Out of 15 films with (11-20) faces, which one has a surface energy of 1.72 J/m², to within 0.10 J/m²? I calculated the candidates one by one with r2SCAN in the unnamed code. Here is the mean nearest-neighbour distance for each candidate, taken from earlier calculations:

```
candidate,crystal structure,film,mean nearest-neighbour distance (Å)
Al3Ni2(11-20),P-3m1,8.0 Å,2.397
KBiS2(11-20),R-3m,10.4 Å,2.812
MnNiF6(11-20),R-3,12.4 Å,1.814
ScAlGaN3(11-20),P3m1,9.7 Å,1.905
MgZn4SeS4(11-20),R3m,5.8 Å,2.300
TiSe(11-20),NiAs type,5.0 Å,2.493
GaAlN2(11-20),R3m,4.7 Å,1.830
ZnAlPS(11-20),R3m,9.6 Å,2.294
CuAuPdSn2(11-20),P3m1,8.9 Å,2.647
GaAlP2(11-20),P3m1,7.6 Å,2.319
GaInSb2(11-20),P3m1,4.5 Å,2.652
NaLiCl2(11-20),R-3m,5.6 Å,2.540
AlGaBi2(11-20),P3m1,6.7 Å,2.738
Sc3AlN4(11-20),R-3m,4.6 Å,2.054
TiNbCN(11-20),R3m,7.7 Å,2.064
```

For films with (11-20) faces, earlier results show that those with a larger mean nearest-neighbour distance mostly have a lower surface energy. That helps decide which candidate to try next. For the first calculation I took MgZn4SeS4(11-20). The result is 0.56 J/m². This is too low. Going to a smaller mean nearest-neighbour distance leads to ScAlGaN3(11-20), at 1.905 Å, which gives 1.66 J/m². That is within tolerance, so this crystal is the answer to the search.